Finding the strain along [100] under uniaxial stress that gives Si2N2O (Cmc2_1) a chosen volume per atom

The aim was to find the strain along [100] under uniaxial stress that brings the volume per atom of Si2N2O (Cmc2_1) to 12.30 Å³, within 0.01 Å³. I calculated it with PET-OMat-S in UPET. My runs can be set up at -2, -1, 0, +1 and +2 % and nowhere else.

At 0 %, the first run gives 12.16 Å³. So far the value is too low. Since stretching a crystal usually gives it more volume, I moved to +1 %, which gives 12.23 Å³. Taking the last two runs and joining them by a straight line gives about +2.0 % for the target. Running +2 %, the closest available, gives 12.30 Å³. This is within the tolerance, so I ended the search here.